To determine at which shear strain between [001] and [100] the mean nearest-neighbour distance of NiPt (P4/mmm) comes to 2.610 Å (within 0.002 Å), we performed a series of r2SCAN calculations with VASP. Runs can be carried out only at 0, +1.5, +3 and +4.5 %, with no intermediate settings.

A first calculation at +3 % gives a value of 2.595 Å.

As the value falls short of the target and one run alone gives no indication of direction, we tried +1.5 % next and obtained 2.609 Å.

With this result inside the tolerance, the search stops, having taken two runs in total.